# YGa2Pt2 (I4/mmm): volume per atom controlled by biaxial strain in the (110) plane

Question: at which biaxial strain in the (110) plane does the volume per atom of YGa2Pt2 (I4/mmm) reach 18.58 Å³, within 0.01 Å³? Calculations with PBE in GPAW 26.7.0 answer it. The accessible settings are limited to -4.5, -3, -1.5 and 0 %.

A first run at 0 % yields 18.49 Å³. Since the first run sat at one end of the range and came out too low, only the settings on the opposite side are left. −3 % is next and gives 18.58 Å³. This lies within the tolerance of the target, so no further run is needed. Total: two runs.